### Which of the crystals that contain yttrium has the wanted effective electron mass

Which of 13 crystals that contain yttrium has an effective electron mass of 1.885 mₑ, within 0.070 mₑ? The effective electron mass is calculated for one candidate at a time with r2SCAN in GPAW 26.7.0. The geometries come from an earlier relaxation with PBEsol.

The band gap of each candidate is known from earlier calculations. The table lists it.

| candidate | band gap (eV) |
|---|---|
| YPS4 (I-4) | 1.8 |
| Y3TaO7 (C222_1) | 4.0 |
| YAlN2 (P3m1) | 2.3 |
| YBiH2O4 (Pm) | 3.1 |
| Y2GaBN4 (Pm) | 2.2 |
| YGa4InN6 (Cm) | 1.7 |
| YTaSiGeO8 (I-4m2) | 4.0 |
| YScN2 (P3m1) | 1.6 |
| YGa4BN6 (P3m1) | 2.0 |
| YHF2 (P4/mmm) | 4.7 |
| Y3Sc2InN6 (P2/m) | 1.0 |
| CsYTe2 (R-3m) | 1.5 |
| YGa2InN4 (P-42m) | 1.3 |

For crystals that contain yttrium, earlier results link band gap and effective electron mass. A larger band gap usually comes with a larger effective electron mass. The next candidate is chosen on this basis.

The search starts with YPS4, whose effective electron mass is 1.362 mₑ.

This is below the target. A candidate with a larger band gap is needed, and YBiH2O4 (3.1 eV) is chosen. It gives 0.512 mₑ.

The result for YBiH2O4 moved away from the target, against the rule of thumb. So the band gap is not all that counts. The search goes on. Being below the target, this result leads us to Y3TaO7, which has a larger band gap of 4.0 eV. The calculation returns 1.181 mₑ.

That is too low. The next candidate has a larger band gap. It is YHF2, at 4.7 eV, and it gives 1.891 mₑ.

This is the crystal that was sought. The search ends.